Finding the biaxial strain in the (110) plane that gives TiO2 (I4_1/amd) the wanted volume per atom

We want to find the biaxial strain in the (110) plane at which TiO2 (I4_1/amd) has a volume per atom of 11.704 Å³, within 0.030 Å³. The runs are done with PBEsol in Quantum ESPRESSO. Keep in mind that calculations are available only at 0, +1.5, +3 and +4.5 %, so the answer has to be one of these settings.

At 0 %, the first calculation yields 11.330 Å³. So far the result is too low. Recall that stretching a crystal usually gives it more volume. Following that, we try +3 % next and obtain 11.627 Å³. Not far enough yet. A run further along, at +4.5 %, yields 11.768 Å³. Neither +3 % nor +4.5 % gives a result within the tolerance, although the target of 11.704 Å³ lies between them and they are adjacent settings. The closest result is the one for +4.5 %, namely 11.768 Å³. A straight-line estimate between the two places the target at about +3.8 %.